## BAs (zinc blende): c-axis lattice thermal conductivity at 300 K against biaxial strain in the (111) plane

The target is a c-axis lattice thermal conductivity at 300 K of 630.49 W/(m K) for BAs (zinc blende), within 10.00 W/(m K). The setting to vary is the biaxial strain in the (111) plane. Each run uses PET-OMAD-S in UPET. The choice of setting is limited to -2.4, -1.2, +1.2 and +2.4 %.

The first run is at +1.2 %. It gives 742.62 W/(m K). The result is too high. To find which way to go, the next run is at +2.4 %. It gives 777.47 W/(m K). A linear estimate from the last two runs gives about -2.7 %. The closest setting we can use is -2.4 %. The result is 587.13 W/(m K). Draw a straight line through the last two results. It meets the target near -1.3 %. So the next run is at -1.2 %, which gives 634.48 W/(m K). This is within the tolerance of the target value. We stop here after four runs.